### Which of the crystals that contain phosphorus has the wanted maximum zone-centre phonon frequency without LO shift

The goal is to find, among 12 crystals that contain phosphorus, a crystal whose maximum zone-centre phonon frequency without LO shift is 290.25 cm⁻¹ to within 20.00 cm⁻¹. The maximum zone-centre phonon frequency without LO shift was computed with PET-OMAD-S in UPET 0.3.1, candidate by candidate. From earlier calculations we already know the bulk modulus of every candidate:

| candidate | structure | bulk modulus (GPa) |
|---|---|---|
| Al3AsP2 | I-4m2 | 77.9 |
| In4SbAs2P | R3m | 51.9 |
| BiPO4 | I4_1/a | 142.5 |
| In4BiP3 | P-43m | 53.8 |
| Al3GaP2N2 | P3m1 | 109.4 |
| AlInP2 | P-4m2 | 73.5 |
| Al4As2PN | R3m | 86.3 |
| In3AsP2 | Imm2 | 61.0 |
| BaRh2P2 | I4/mmm | 86.6 |
| In4AsP3 | R3m | 62.3 |
| Al3AsPN | P3m1 | 90.7 |
| AlInP2 | P3m1 | 73.0 |

Looking at earlier results for crystals that contain phosphorus, those with a higher bulk modulus tend to have a higher maximum zone-centre phonon frequency without LO shift. I used that to pick candidates.

Starting with In4AsP3, the calculated maximum zone-centre phonon frequency without LO shift is 323.69 cm⁻¹.

That's above the target. Next is In3AsP2, whose bulk modulus is lower at 61.0 GPa, and it gives 324.17 cm⁻¹.

In3AsP2 went in the opposite direction to what the bulk modulus suggested, so the bulk modulus is only a rough guide. Since the result is above the target, I picked a crystal with a lower bulk modulus, In4BiP3 with 53.8 GPa, and got 289.11 cm⁻¹.

In4BiP3 meets the target with 289.11 cm⁻¹, against 290.25 cm⁻¹, after three runs.